### Screening crystals that contain sulfur for a target density

Using SevenNet-l3i5 in SevenNet 0.13.0, candidates from 15 crystals that contain sulfur are calculated in turn to find a density of 6.70 g/cm³, within 0.10 g/cm³. Known mean atomic mass of each candidate:

| candidate | structure | mean atomic mass (u) |
|---|---|---|
| LaSc2S3 | Immm | 54.2 |
| Li2NbVS6 | R3 | 35.0 |
| Cd8Se5S3 | R3m | 86.9 |
| SnPb3S4 | Cmmm | 108.6 |
| TaS4 | P4/mcc | 61.8 |
| MgZn2CdS4 | P3m1 | 49.5 |
| Sn3PbSeS3 | Imma | 92.3 |
| AlAgTeS | I2_12_12_1 | 73.6 |
| BaSrHf2S6 | P-6m2 | 77.4 |
| Na4SiGeS5O | Cm | 30.7 |
| Zn4TeSeS2 | P3m1 | 66.5 |
| Zr3HfS8 | P-4m2 | 59.1 |
| ZnHg2Se2S | Cm | 109.4 |
| Sr2Zr2Se5S | Amm2 | 78.5 |
| MnZnS2 | P3m1 | 46.1 |

Earlier results for crystals that contain sulfur show that those with a higher mean atomic mass mostly have a higher density. This guides the choice.

MgZn2CdS4 is calculated first and gives 3.67 g/cm³. Since the value is too low, SnPb3S4 is tried next for its higher mean atomic mass of 108.6 u. It gives 6.78 g/cm³. This is the crystal sought, and the search ends.